### Selecting a crystal from crystals that contain molybdenum by its maximum zone-centre phonon frequency without LO shift

This search looks among 11 crystals that contain molybdenum for one whose maximum zone-centre phonon frequency without LO shift equals 739 cm⁻¹, within 30 cm⁻¹. Candidates are calculated one after the other with LDA in SIESTA 5.4.2. Previous calculations have determined the mean nearest-neighbour distance of each candidate. These values are collected in the table below.

```
candidate,structure,mean nearest-neighbour distance (Å)
MoTeSe,P-6m2,2.6271
ZrMoN2,P-3m1,2.1993
ZrMoCN,R3m,2.1920
WMoO6,Pmm2,1.8184
TiMoN2,P-3m1,2.1165
AlMoN2,P-3m1,2.0426
AuMo,CsCl type,2.7498
W2MoO9,Cmmm,1.8892
MoTeSe,P6_3mc,2.5986
MoSe2,P6_3/mmc,2.5278
HfMoN2,P-3m1,2.1938
```

For crystals that contain molybdenum, earlier results indicate that the maximum zone-centre phonon frequency without LO shift is mostly lower where the mean nearest-neighbour distance is larger. The search uses this to decide which candidate to try. Starting with HfMoN2, the calculated maximum zone-centre phonon frequency without LO shift is 600 cm⁻¹. Since the value is too low, a candidate with a smaller mean nearest-neighbour distance is chosen next. This is AlMoN2, whose mean nearest-neighbour distance is 2.0426 Å, and its result is 740 cm⁻¹. That meets the target of 739 cm⁻¹ within the tolerance, and the search stops after two runs.